## On the biaxial strain in the (100) plane required for a target volume per atom in Si5Ge3Sn4 (Cm)

The aim is to find the biaxial strain in the (100) plane that brings the volume per atom of Si5Ge3Sn4 (Cm) to 27.36 Å³ within 0.04 Å³, using SevenNet-l3i5 calculations performed in SevenNet. The available runs are restricted to the settings 0, +1, +2 and +3 %.

A first calculation at +3 % gives 28.13 Å³. As the current value is too high and stretching a crystal usually gives it more volume, the search moves to +1 %. The result there is 27.63 Å³. The last two results, joined by a straight line, reach the target at roughly -0.1 %. At 0 %, the nearest available setting, the result is 27.36 Å³. The value is within the tolerance of the target, so the search stops here, after three runs in total.